### Looking through films with (11-20) faces for a given surface energy

Among 10 films with (11-20) faces, one is sought whose surface energy is 0.723 J/m² within 0.100 J/m². Calculations with PET-MAD-S 1.6 in UPET are run on one candidate after another. We have the mean nearest-neighbour distance for all candidates from earlier calculations. They are listed here.

<table>
<tr><th>candidate</th><th>crystal structure</th><th>film</th><th>mean nearest-neighbour distance (Å)</th></tr>
<tr><td>AlGaSbAs(11-20)</td><td>R3m</td><td>10.6 Å</td><td>2.49</td></tr>
<tr><td>ZrNbN2(11-20)</td><td>P-6m2</td><td>6.1 Å</td><td>2.12</td></tr>
<tr><td>B3SbAsP(11-20)</td><td>P3m1</td><td>5.1 Å</td><td>1.99</td></tr>
<tr><td>Cd5Te2Se2S(11-20)</td><td>R3m</td><td>4.5 Å</td><td>2.60</td></tr>
<tr><td>HfAlN2F(11-20)</td><td>P-6m2</td><td>10.0 Å</td><td>1.85</td></tr>
<tr><td>CdPbS2(11-20)</td><td>R-3m</td><td>6.0 Å</td><td>2.60</td></tr>
<tr><td>ZnSnSbAs(11-20)</td><td>R3m</td><td>6.4 Å</td><td>2.56</td></tr>
<tr><td>TiWN(11-20)</td><td>P3m1</td><td>4.5 Å</td><td>2.00</td></tr>
<tr><td>Sr2IBrCl2(11-20)</td><td>R3m</td><td>9.6 Å</td><td>2.94</td></tr>
<tr><td>GeSn4C3(11-20)</td><td>R3m</td><td>5.7 Å</td><td>2.03</td></tr>
</table>

For films with (11-20) faces, the mean nearest-neighbour distance and the surface energy have mostly moved in opposite directions in earlier results. So we pick candidates with that in mind.

For HfAlN2F(11-20), the first candidate, the calculation gives 1.282 J/m². The last result sits above the target. Next comes GeSn4C3(11-20), with its larger mean nearest-neighbour distance of 2.03 Å, and it gives 0.687 J/m². This is the crystal we were looking for, so the search stops here.